# Which strain along [001] under uniaxial stress gives the mean nearest-neighbour distance we want for TaNb7N8 (Fmm2)

This search looks for the strain along [001] under uniaxial stress at which the mean nearest-neighbour distance of TaNb7N8 (Fmm2) hits 2.1889 Å to within 0.0010 Å, using PBEsol as implemented in VASP. Only -3, -2, -1 and 0 % are available as settings for a run.

Starting point: 0 %, which gives 2.2100 Å. The value so far is too high. Since stretching a crystal usually moves its atoms apart, the next setting to try is −1 %, which gives 2.2051 Å. The last step went the right way but not far enough, so we go further, to −2 %. It gives 2.1970 Å. A linear estimate from the last two runs points to about −3.0 %. We run at the closest available setting, −3 %, and get 2.1883 Å. That is within the tolerance, so the search ends here.

Below is the full list of runs, in the same order as they were made.

\begin{tabular}{lr}
\hline
strain (\%) & mean nearest-neighbour distance (Å) \\
\hline
0 & 2.2100 \\
-1 & 2.2051 \\
-2 & 2.1970 \\
-3 & 2.1883 \\
\hline
\end{tabular}